Setting biaxial strain in the (10-10) plane so that NaNbS2 (P6_3/mmc) has the wanted strain normal to the plane

The aim is to find the biaxial strain in the (10-10) plane at which NaNbS2 (P6_3/mmc) has a strain normal to the plane of -1.3 %, to within 0.2 %. The runs use PBE in VASP 6.6.1. The settings available for the runs are -3, -1.5, +1.5 and +3 %, and no others.

First setting: -3 %. Result: 1.8 %. The current value is too high. From physics, a crystal that is stretched in a plane usually gets thinner across it. That points us to +1.5 %, and the run gives -0.7 %.

A linear estimate based on the last two runs gives +2.6 %. Next is +3 %, the closest available setting, with a result of -1.4 %. That result is close enough to the target of -1.3 %, and we stop after three runs.